I look for the strain along [100] under uniaxial stress that gives BN (Fmm2) a band gap of 3.243 eV, within 0.007 eV. Method: LDA, run in CP2K 2026.2. My choice is limited to -2.4, -1.2, 0, +1.2 and +2.4 %.

First run, at 0 %: 3.339 eV.

The result is too high. With only one point I do not know which way to move, so I run -1.2 %: 3.297 eV.

A straight line through the last two runs reaches the target at about -2.7 %. The nearest setting available is -2.4 %, which gives 3.244 eV.

This is close enough to 3.243 eV. The search ends after three runs.